The search covers 9 crystals of space group R-3m that contain gold, with a target density of states near the Fermi level of 1.409 states/eV per atom and a tolerance of 0.030 states/eV per atom. The density of states near the Fermi level of one candidate at a time is calculated with PBE in the unnamed code. Values of volume per atom for all candidates are available from previous calculations:

| candidate | volume per atom (Å³) |
|---|---|
| FeCo2Au4 | 15.5 |
| FeNi4Au2 | 13.4 |
| CuAu3I4 | 26.6 |
| Al2Ga2CoAu | 17.2 |
| AlAu | 17.4 |
| Al2Tl2CoAu | 21.7 |
| CuAu4 | 16.9 |
| NaAu4Sb2 | 23.4 |
| Al2In2CoAu | 20.0 |

Among crystals of space group R-3m that contain gold, those with a larger volume per atom have mostly had a lower density of states near the Fermi level in earlier results, and the search uses this as a guide.

First, NaAu4Sb2 is calculated. Its density of states near the Fermi level is 0.270 states/eV per atom. Since the value falls short of the target, a crystal with a smaller volume per atom is chosen next. This is FeNi4Au2, at 13.4 Å³, which gives 1.407 states/eV per atom. This lies inside the tolerance, which identifies this crystal as the one sought.